Our question: which of 11 crystals that contain gold has a density of states near the Fermi level of 0.37 states/eV per atom, within 0.01 states/eV per atom? We calculate the density of states near the Fermi level for one candidate at a time, with PBEsol+SOC in FLEUR MaX-R8.1. Before these calculations, each structure was relaxed with PBEsol. We already know the mean atomic mass for every candidate. Here it is:

```
candidate     structure  mean atomic mass (u)
LiAu          CsCl type                 102.0
InAu3             P-3m1                 176.4
LuYAuOs           F-43m                 162.8
Al2Au      antifluorite                  83.6
InAu3             P-6m2                 176.4
ZnAu3        Cu3Au type                 164.1
Ag2AuSb           P-3m1                 133.6
InAuO            P4/mmm                 109.3
InAg2Au           P-3m1                 131.9
AuPt             P4/mmm                 196.0
Au3Pb        Cu3Au type                 199.5
```

Among crystals that contain gold, a higher mean atomic mass mostly goes with a higher density of states near the Fermi level. This guides our choice. We begin with Ag2AuSb. Its calculated density of states near the Fermi level is 0.33 states/eV per atom. With the result below the target, the search moved to ZnAu3, whose mean atomic mass is higher at 164.1 u, and obtained 0.33 states/eV per atom. Since the value is too low, a crystal with a higher mean atomic mass is chosen next. This is InAu3 (P-3m1), with 176.4 u, and it gives 0.36 states/eV per atom. This crystal is the one we were looking for.